The target is a mean nearest-neighbour distance of 2.844 Å for SnS (rock salt), within 0.004 Å. To find the pressure that gives it, runs with revTPSS in VASP were made. Only the following settings are available for the runs: 0, 1.5, 3 and 4.5 GPa.

At 0 GPa, the first run gives 2.896 Å. It is known that pressure usually brings the atoms closer together. As the current value is too high, the next setting is 3 GPa, and it gives 2.851 Å. Moving further in the same direction, to 4.5 GPa, yields 2.832 Å. Neither 3 GPa nor 4.5 GPa comes within the tolerance, although their results enclose 2.844 Å and no setting lies between them. Of the two, 3 GPa is closer, with 2.851 Å. Interpolating linearly gives about 3.6 GPa as the point where 2.844 Å would be reached.